Matching a wanted volume per atom within crystals that contain silicon

We search 14 crystals that contain silicon for a volume per atom of 12.3 Å³, within 0.6 Å³, calculating one candidate after another with PBE+U in VASP 6.6.1.

For all candidates the mean atomic mass is known in advance:

| candidate | mean atomic mass (u) |
|---|---|
| Ca2Co2SiO7 (P-42_1m) | 28.18 |
| La3Cr5SiO14 (P3) | 40.38 |
| Gd3CuSi2 (Pnma) | 98.58 |
| GdTbPt2Si4 (Immm) | 102.34 |
| Sr3MnSi5O14 (P321) | 29.66 |
| SrV2Si2O8 (P-3) | 28.74 |
| Ba5EuSi2Ge6 (Cmmm) | 95.04 |
| KNiSi2O6 (C2/c) | 25.00 |
| CaV2SiO6 (C2) | 26.60 |
| SrNi3Si4O12 (C2) | 28.40 |
| Cs6VSiF14 (Cmmm) | 51.93 |
| Eu2Zn5Si3 (P4mm) | 71.51 |
| BaEuSi4 (Pnma) | 66.94 |
| Si2GeSnO8 (P-4m2) | 31.29 |

Among crystals that contain silicon, a higher mean atomic mass has mostly gone with a larger volume per atom in earlier results. That guides which candidate we try.

1. We start with Eu2Zn5Si3: 19.0 Å³.
2. That is too high, so the next pick has a lower mean atomic mass: La3Cr5SiO14, at 40.38 u. It gives 13.3 Å³.
3. From the last two results, a straight line gives a mean atomic mass of about 34.92 u. Closest among the rest is Si2GeSnO8 at 31.29 u, which gives 21.1 Å³.
4. Si2GeSnO8 went the wrong way despite its mean atomic mass. So mean atomic mass alone does not decide it, and the search goes on. Since that is too high, we choose CaV2SiO6, with a lower mean atomic mass of 26.60 u, and obtain 12.1 Å³.

The search stops with this crystal, since it is the one we were looking for.